Which of 11 crystals that contain silicon has a minimum direct gap of 3.8 eV, within 0.2 eV? We calculated the minimum direct gap one candidate at a time with LDA in VASP. All structures were relaxed with r2SCAN before these calculations. Below, each candidate is shown with its known mean atomic mass.

| candidate | structure | mean atomic mass (u) |
|---|---|---|
| MgSiN2 | R-3m | 20.10 |
| SiGeSn4O8 | P3m1 | 50.25 |
| Si7SnC8 | Pm | 25.71 |
| Sc3Si2N3O4 | I-4m2 | 24.75 |
| Ca2SiGeO6 | Fm-3m | 27.69 |
| InCuSi2O6 | R3 | 33.05 |
| Si5GeN8 | I-4 | 23.22 |
| SiO2 | I4_1/amd | 20.03 |
| SiGeO4 | P6_3mc | 27.45 |
| Ca3SiS | P3m1 | 36.08 |
| Hf3Si3N8 | R3 | 52.27 |

The choice is guided by earlier results for crystals that contain silicon, in which a higher mean atomic mass mostly came with a smaller minimum direct gap.

Starting with Sc3Si2N3O4, we obtain 2.2 eV. This is too low, so we turned to a crystal with a lower mean atomic mass: SiO2, whose mean atomic mass is 20.03 u, gives 7.0 eV. A linear estimate from the last two results points to a mean atomic mass of about 23.18 u. Among those left, Si5GeN8 (23.22 u) is closest, with a result of 3.8 eV. The result falls within the tolerance, so this is the crystal the search was looking for.